## Among crystals that contain antimony, a crystal with the wanted density of states near the Fermi level

Which of 9 crystals that contain antimony has a density of states near the Fermi level of 0.330 states/eV per atom, within 0.020 states/eV per atom? To answer this, we run PBE calculations in CP2K, one candidate at a time. We first relax all structures with LDA and then carry out the calculations on them.

Each candidate comes with a known mean atomic mass, listed in the table below.

| candidate | structure | mean atomic mass (u) |
|---|---|---|
| NiSnSb2 | R3m | 105.2 |
| Ni3Sn2Sb2 | Cm | 93.9 |
| Al2InBSb4 | R3m | 83.3 |
| B4Sb2AsN | R3m | 47.0 |
| LaPd2Sb2 | P4/nmm | 119.1 |
| CaZn2Sb2 | P-3m1 | 82.9 |
| Al4Sb2AsN | R3m | 55.0 |
| CrSb | NiAs type | 86.9 |
| Mn2Co4GeSb | R-3m | 67.5 |

Earlier results for crystals that contain antimony show that those with a higher mean atomic mass mostly have a higher density of states near the Fermi level. I use this to guide the choice.

The first candidate is Mn2Co4GeSb, and its density of states near the Fermi level is 0.245 states/eV per atom. Because the result is too low, we move to a higher mean atomic mass and choose CaZn2Sb2 (82.9 u). Its result is 0.044 states/eV per atom. Instead of approaching the target, the result for CaZn2Sb2 moves away from it. So the mean atomic mass is only part of the picture, and we carry on. To raise the result, we look for a crystal with a higher mean atomic mass. LaPd2Sb2, at 119.1 u, gives 0.334 states/eV per atom. That is close enough to 0.330 states/eV per atom, and the search ends with this crystal.